Searching films with (110) faces for a wanted surface energy

Among 10 films with (110) faces, which one has a surface energy close to 1.175 J/m²? We accept anything within 0.030 J/m². Each run is a Stillinger-Weber calculation in LAMMPS. Earlier calculations already give the mean nearest-neighbour distance for each candidate. The table shows them.

```json
[
  {"candidate": "ZnSe(110)", "crystal structure": "zinc blende", "film": "15.9 Å", "mean nearest-neighbour distance (Å)": 2.455},
  {"candidate": "HgZnTe2(110)", "crystal structure": "I-42d", "film": "11.1 Å", "mean nearest-neighbour distance (Å)": 2.684},
  {"candidate": "GaN(110)", "crystal structure": "zinc blende", "film": "9.5 Å", "mean nearest-neighbour distance (Å)": 1.954},
  {"candidate": "ZnS(110)", "crystal structure": "zinc blende", "film": "15.2 Å", "mean nearest-neighbour distance (Å)": 2.340},
  {"candidate": "CdS(110)", "crystal structure": "zinc blende", "film": "12.6 Å", "mean nearest-neighbour distance (Å)": 2.527},
  {"candidate": "HgTe(110)", "crystal structure": "zinc blende", "film": "11.6 Å", "mean nearest-neighbour distance (Å)": 2.797},
  {"candidate": "HgSe(110)", "crystal structure": "zinc blende", "film": "10.9 Å", "mean nearest-neighbour distance (Å)": 2.634},
  {"candidate": "Zn2CdS3(110)", "crystal structure": "Cmc2_1", "film": "5.8 Å", "mean nearest-neighbour distance (Å)": 2.377},
  {"candidate": "CdZnS2(110)", "crystal structure": "I-42d", "film": "7.9 Å", "mean nearest-neighbour distance (Å)": 2.396},
  {"candidate": "HgS(110)", "crystal structure": "zinc blende", "film": "16.6 Å", "mean nearest-neighbour distance (Å)": 2.537}
]
```

Here is a rule of thumb for films with (110) faces. When the mean nearest-neighbour distance is larger, the surface energy is mostly lower. Earlier results support this, and we use it to choose.

Take CdS(110) first. It gives 0.919 J/m².

The value is below the target. Next comes a crystal with a smaller mean nearest-neighbour distance: CdZnS2(110), at 2.396 Å. Its result is 1.032 J/m².

Too low. We move to ZnS(110), whose mean nearest-neighbour distance is smaller at 2.340 Å. That gives 1.192 J/m².

That is close enough to the target. This crystal is the one, and it took three runs to find.